# How the biaxial strain in the (001) plane can be chosen to give CdTe (zinc blende) a set isotopically pure lattice thermal conductivity at 300 K

The question for CdTe (zinc blende) is this: at which biaxial strain in the (001) plane does its isotopically pure lattice thermal conductivity at 300 K come to 6.4 W/(m K), within 0.1 W/(m K)? Calculations with PET-OMAD-S in UPET 0.3.1 will tell us. We should keep in mind that runs are possible only at 0, +1, +2 and +3 %.

The first run, at +3 %, gives 6.1 W/(m K).

A value that is too low at an end of the range tells us which way to go, since settings exist on one side only. The next step is +2 %, and this run gives 6.6 W/(m K).

The search ends without a setting that hits the target. The results for the neighbouring settings +2 % and +3 % bracket 6.4 W/(m K), but neither lies within the tolerance. Interpolating linearly between them, the target would be reached at about +2.4 %, while the closest actual result is that of +2 %, 6.6 W/(m K).